Using Quantum ESPRESSO and rev-vdW-DF2, we sought the strain along [010] under uniaxial stress at which the minimum direct gap of MoO3 (P2_1/m) comes to 2.56 eV, with a tolerance of 0.01 eV. We can run at -0.5, 0, +0.5 and +1 % and at no other setting.

The run at 0 % comes first and gives 2.63 eV. The value is too high. With only one point, the direction is unclear, so we try −0.5 %, which gives 2.67 eV. A linear estimate from the last two runs puts the target at about +0.87 %, so we run the closest setting, +1 %, and get 2.56 eV. That matches 2.56 eV within tolerance, so the search stops here, after three runs.

Every run, listed in the order it was made:

```json
[
  {"strain (%)": 0, "minimum direct gap (eV)": 2.63},
  {"strain (%)": -0.5, "minimum direct gap (eV)": 2.67},
  {"strain (%)": 1, "minimum direct gap (eV)": 2.56}
]
```